**Screening crystals that contain aluminium for a set volume per atom**

Among 12 crystals that contain aluminium, we are looking for one whose volume per atom is 13.125 Å³, to within 0.500 Å³. Each candidate is calculated in turn with PET-MAD-S 1.6 in UPET 0.3.1. The table below lists the mean atomic mass of each candidate, which is already known.

| candidate | structure | mean atomic mass (u) |
|---|---|---|
| Al2Ga4SbN5 | Pm | 43.72 |
| LaAlGe | I4_1md | 79.51 |
| YAlN2 | P-4m2 | 35.98 |
| ScAlGa6O12 | P1 | 34.11 |
| AlGa2SbN2 | P3m1 | 52.70 |
| AlW2Mo3 | Pm | 113.75 |
| Al4In2PN5 | P3m1 | 36.55 |
| BaAl9Fe2 | P6/mmm | 40.99 |
| Al4SbAs2P | P3m1 | 51.31 |
| AlGaSbAs | Pmm2 | 73.35 |
| Al3Cu4Ag3 | P3m1 | 65.87 |
| AlGaIn2As3P | Cm | 72.76 |

Among crystals that contain aluminium, a higher mean atomic mass usually goes with a larger volume per atom, according to earlier results. This helps us decide which candidate to try next.

First up is Al3Cu4Ag3. Its volume per atom is 14.479 Å³. We are too high, which points to a crystal with a lower mean atomic mass. With 52.70 u, AlGa2SbN2 fits, and it gives 16.053 Å³. With AlGa2SbN2 we ended up further from the target, contrary to the rule of thumb. Clearly mean atomic mass does not decide everything, and we continue. We are too high, which points to a crystal with a lower mean atomic mass. With 40.99 u, BaAl9Fe2 fits, and it gives 17.985 Å³. Here the rule of thumb did not hold, since BaAl9Fe2 moved the result away from the target. The mean atomic mass is only part of the picture, and the search continues. We are too high, which points to a crystal with a lower mean atomic mass. With 34.11 u, ScAlGa6O12 fits, and it gives 10.665 Å³. From a straight line through the previous two results, the target should sit at a mean atomic mass near 36.42 u. The best match left is Al4In2PN5, whose mean atomic mass is 36.55 u, and it gives 13.424 Å³. This is the crystal that meets the target, found after five runs.